**The strain along [110] under uniaxial stress that gives CuS (P4_2/mmc) a chosen transverse strain**

The task is to find the strain along [110] under uniaxial stress that brings the transverse strain of CuS (P4_2/mmc) to -1.58 %, within 0.10 %. Each run uses r2SCAN in the unnamed plane-wave code. Only the settings -3, -1.5, +1.5 and +3 % are available for this search.

The first run, at -1.5 %, gives 0.73 %.

So far the result is too high, and a crystal that is stretched in one direction usually shrinks across it. The next run therefore uses +3 % and yields -1.53 %. This result is close enough to -1.58 %, and the search ends after two runs.